Finding the pressure that gives SrMgHfTiO6 (F-43m) a chosen lattice parameter a

The question is which pressure brings the lattice parameter a of SrMgHfTiO6 (F-43m) to 7.8752 Å, within 0.0050 Å. Calculations with PBEsol in VASP answer it. Runs are possible only at 0, 2, 4 and 8 GPa.

The first run, at 8 GPa, gives 7.8096 Å. The value so far is too low. It is known that pressure usually shortens the lattice parameters. This points to 2 GPa. The run there gave 7.8865 Å. The runs at 2 GPa and 8 GPa bracket the target. So 4 GPa, in between, comes next. It gives 7.8597 Å. No available setting hits 7.8752 Å within the tolerance. The target lies between the results for 2 GPa and 4 GPa. The closest is 2 GPa, with 7.8865 Å. Interpolating linearly between 2 GPa and 4 GPa gives about 2.8 GPa.